Among 11 films that contain oxygen, one is sought whose electron affinity equals 5.03 eV within 0.10 eV. Each candidate is calculated in turn with PBE in CP2K 2026.2.

Earlier calculations give the band gap of each candidate, as listed in the following table.

| candidate | crystal structure | film | band gap (eV) |
|---|---|---|---|
| Zr3Hf2O10(100) | – | 9 Å, Hf at the surface | 3.2 |
| ZnO(110) | zinc blende | 4.9 Å | 1.5 |
| MgGeO3(001) | C2/m | 17.2 Å | 1.3 |
| In2O3(0001) | R-3c | 14.8 Å | 1.1 |
| ZrTiO4(100) | C2/m | 10.3 Å | 2.0 |
| AlGaTeO6(100) | P-42_1m | 9.1 Å | 1.0 |
| GeSnO4(100) | Cmmm | 9.8 Å | 0.4 |
| ScAl2InO6(010) | P2_1/c | 5.1 Å | 2.2 |
| CaWO4(001) | I4_1/a | 8.6 Å | 4.1 |
| SnSiO4(110) | I4_1/amd | 9.3 Å | 1.7 |
| Mg2CdO3(001) | – | 7 Å, Mg at the surface | 1.1 |

Among films that contain oxygen, a larger band gap has mostly gone with a smaller electron affinity in earlier results, and the search makes use of this.

The search begins with CaWO4(001), and the calculation gives 3.56 eV.

Because the last result is too low, the search moves to a crystal with a smaller band gap, namely Zr3Hf2O10(100) (3.2 eV). The result is 2.08 eV.

The value for Zr3Hf2O10(100) runs against the expected trend and lies further from the target. Other factors besides the band gap play a part, and the search continues. Since the result is below the target, a crystal with a smaller band gap is chosen next. This is MgGeO3(001), whose band gap is 1.3 eV, and its result is 5.06 eV.

This is close enough to the target of 5.03 eV, and the search among the crystals ends here.